Calculations with PET-OMAD-S in UPET 0.3.1 serve to locate the pressure at which ScB2 (P6/mmm) reaches a c-axis thermal expansion coefficient at 300 K of 13.4 ×10⁻⁶/K, within 0.2 ×10⁻⁶/K. Runs are possible at 0, 5, 10, 15 and 20 GPa only, so the answer has to be one of these settings.

The first run, at 5 GPa, gives 12.1 ×10⁻⁶/K. Since the value is below the target and a single run gives no direction, a second run follows at 0 GPa, giving 13.5 ×10⁻⁶/K. This is within the tolerance, and the search ends after two runs. Interpolation between the runs puts the setting for exactly 13.4 ×10⁻⁶/K at about 0.36 GPa.